The aim was to identify, among 11 crystals that contain magnesium, a crystal whose band gap is 3.14 eV to within 0.10 eV, with each candidate calculated in turn by PBE+D3(BJ) in CP2K. All calculations were carried out on structures that had been relaxed beforehand using PBEsol. Each candidate's mean atomic mass, known in advance, is listed below.

```
candidate     structure  mean atomic mass (u)
Mg6AsP3            R-3m                  31.4
Mg2Zn2Te3S           Pm                  74.3
Mg5SeS4             R3m                  32.9
MgCd5             P-62m                  97.7
MgZnSnO4           Imma                  38.9
Mg2As2O7           C2/m                  28.2
MgZn2CdGe2O8       Imm2                  38.6
Mg5Zn3Se8           R3m                  59.3
MgSnO3              R-3                  38.2
Mg3Se2S           I-4m2                  43.8
Mg2ZnCdO4          Pmm2                  36.3
```

Among crystals that contain magnesium, a higher mean atomic mass has mostly gone with a smaller band gap in earlier results, and the choice of candidates is guided by this.

The search starts with MgZn2CdGe2O8, which yields a band gap of 1.31 eV. Since the result falls short of the target, we moved to a lower mean atomic mass and calculated Mg2As2O7 (28.2 u), obtaining 3.14 eV. As this value agrees with 3.14 eV within the tolerance, this is the crystal sought, and the search ends here.